# The strain along [001] under uniaxial stress at which CsPbF3 (cubic perovskite) reaches a target uniaxial stress

For CsPbF3 (cubic perovskite), we search for the strain along [001] under uniaxial stress that gives a uniaxial stress of -1.001 GPa within 0.090 GPa. The calculations use PBEsol in GPAW. Only the settings -1, -0.5, +0.5 and +1 % are open to calculation.

Our first run uses -0.5 % and returns -0.449 GPa. So far the result is too high, and more stretching needs more tensile stress. The search therefore continues with -1 % and obtains -1.028 GPa. This lies within the tolerance of the target, so the search ends.